Identification of a crystal with a given formation energy among crystals that contain zinc

The aim was to identify, among 12 crystals that contain zinc, a crystal whose formation energy equals -1.5613 eV/atom to within 0.0500 eV/atom. Calculations at the PBEsol level were run with the unnamed plane-wave code for one candidate at a time. The candidates are listed below together with their volume per atom, taken from earlier calculations.

| candidate | structure | volume per atom (Å³) |
|---|---|---|
| Zn3P2 | Pn-3m | 17.718 |
| Zn3CdTe4 | Pm | 29.387 |
| MgZnSe2 | R-3m | 19.308 |
| SrTaZnO4 | I4mm | 13.829 |
| Y2ZnPt | P4/mmm | 21.205 |
| Ac2ZnHg | Heusler | 29.901 |
| Zn2SnO4 | Pbam | 11.550 |
| Zn4CdTe4Se | Imm2 | 27.881 |
| TiZnTe4 | P2/m | 27.126 |
| Zn3CdO4 | Cm | 12.760 |
| ZnCd4Te4Se | I-4m2 | 31.619 |
| ZnCd3S4 | P-43m | 23.205 |

Earlier results for crystals that contain zinc show that those with a larger volume per atom mostly have a higher formation energy. This is used to guide the choice of candidates.

1. Zn3P2 was calculated first, yielding a formation energy of 0.0063 eV/atom.
2. Since the last result was too high, a candidate with a smaller volume per atom was taken. For Zn2SnO4 (11.550 Å³), -1.5541 eV/atom was obtained.

This crystal meets the tolerance and is recorded as the result of the search, which required two runs.